Calculations with PBEsol in VASP 6.6.1 were made, one candidate at a time, to find which of 10 crystals of space group R3m that contain phosphorus reached a band gap of 0.696 eV, within 0.030 eV.

The table below lists the formation energy of the candidates, as obtained in earlier calculations.

```
candidate	formation energy (eV/atom)
Al8Sb3AsP4	-0.31
Li3AgPCl	-0.70
Al3B2As3P2	-0.13
AlIn3Bi2P2	0.01
AlIn3As2P2	-0.24
InBSbP	0.13
Al4InAs3P2	-0.40
AlInBiP	-0.07
AlIn3Sb2P2	-0.09
Al2B2Sb2AsP	0.01
```

Earlier results for crystals of space group R3m that contain phosphorus showed that those with a higher formation energy mostly had a smaller band gap, and this guided the choice of candidates.

The search began with AlInBiP, which gave 0.000 eV. The value fell short of the target, and Al4InAs3P2, whose formation energy of -0.40 eV/atom was lower, was calculated next. It gave 0.685 eV. With this result the crystal being looked for had been found, after two runs.